At which biaxial strain in the (0001) plane does the density of MoN2 (P-6m2) equal 7.063 g/cm³, within 0.010 g/cm³? The question is answered by r2SCAN calculations in VASP. Runs are restricted to the settings 0, +0.75, +1.5 and +2.25 %.

Starting at +2.25 %, the calculation gives 6.977 g/cm³. At this stage the result was too low. It is known that stretching a crystal usually lowers its density. Accordingly, the search moved to +0.75 %, where the calculated value was 7.148 g/cm³. The straight line through the two most recent points crosses the target at about +1.50 %. A run at +1.5 %, the nearest available setting, gives 7.062 g/cm³. This satisfies the tolerance. In total the search comprised three runs.

The table below lists each run in the sequence in which it was performed.

| strain (%) | density (g/cm³) |
|---|---|
| 2.25 | 6.977 |
| 0.75 | 7.148 |
| 1.5 | 7.062 |